### Searching crystals that contain strontium for a wanted volume per atom

Question: which of 14 crystals that contain strontium reaches a volume per atom of 22.94 Å³, to within 0.70 Å³? Candidates are run one after another with PBEsol in VASP 6.6.1. For each candidate, the mean atomic mass is already available:

```
candidate           structure  mean atomic mass (u)
Sr8ZrTi7O24                P1                 37.78
Sr2H3I                  P-3m1                 50.86
Sr2NbInO6               Fm-3m                 47.90
SrCu2As2               I4/mmm                 72.91
SrO                 NiAs type                 51.81
SrHfBr6                P4/mmm                 93.19
SrSiH6                    R-3                 15.22
SrClF                  P4/nmm                 47.36
Sr2SeS                   R-3m                 71.57
SrO                 CsCl type                 51.81
Sr2Sb3P                 P-3m1                 95.25
Sr2PbSe3                 Cmmm                103.23
SrHfO3       cubic perovskite                 62.82
SrMg3                   P-6m2                 40.13
```

For crystals that contain strontium, earlier results point to a rule: a higher mean atomic mass usually means a larger volume per atom. That guides the choice of candidates.

The search begins with Sr2PbSe3, at 33.03 Å³. Too high. We move to a lower mean atomic mass and try SrHfO3 (62.82 u), which gives 13.73 Å³. The last two results, joined by a straight line, point to a mean atomic mass near 82.10 u. Of the remaining crystals, SrCu2As2 fits best (72.91 u). Its result is 18.54 Å³. Too low. We move to a higher mean atomic mass and try SrHfBr6 (93.19 u), which gives 25.53 Å³. After four runs, the search ends without a match. Going by the results so far and the rule behind the search, the crystal we want should have a mean atomic mass between 72.91 u and 93.19 u, but none of the untried candidates falls in that range. The nearest result was SrHfBr6's, at 25.53 Å³.